The question is which of 9 crystals that contain zirconium has a formation energy of −0.487 eV/atom, within 0.060 eV/atom. The formation energy is calculated with LDA in Quantum ESPRESSO 7.5, one candidate after the other.

For each candidate, the mean nearest-neighbour distance is known from earlier calculations. The table shows these values.

| candidate | structure | mean nearest-neighbour distance (Å) |
|---|---|---|
| ZrTi3N4 | Pm-3m | 2.142 |
| Zr6TiTe2 | P-62m | 2.817 |
| ZrTaSi2 | R-3m | 2.567 |
| ZrGaIr4 | F-43m | 2.703 |
| ZrHfNb2W2 | Pmma | 2.820 |
| ZrHfSiN3 | P3m1 | 2.058 |
| Zr3C2 | R3m | 2.249 |
| Zr5SiSb3 | P6_3/mcm | 2.788 |
| ZrHf2Nb3N6 | P3m1 | 2.199 |

In earlier results for crystals that contain zirconium, the mean nearest-neighbour distance and the formation energy mostly rise together. A larger mean nearest-neighbour distance points to a higher formation energy. This guides the search.

We start with ZrHfSiN3. It gives −1.502 eV/atom. Below the target, so we move to a larger mean nearest-neighbour distance. ZrTaSi2 has 2.567 Å and gives −0.438 eV/atom. This is the one that was looked for. The search stops after two runs.